Adjustment of biaxial strain in the (0001) plane to obtain a given mean nearest-neighbour distance in Ga8Te3Se5 (P3m1)

The search described here concerns the biaxial strain in the (0001) plane at which the mean nearest-neighbour distance of Ga8Te3Se5 (P3m1) attains 2.493 Å, allowing a deviation of 0.002 Å. It relies on calculations with r2SCAN+D3(BJ), run in GPAW. Calculations can be performed only at the following settings: 0, +1.5, +3 and +4.5 %.

The first run, at 0 %, gives 2.482 Å. It is known that stretching a crystal usually moves its atoms apart. As the value at this stage is too low, the search proceeds to +1.5 %, which gives 2.492 Å. With this result the target of 2.493 Å is met within the tolerance, and the search is complete.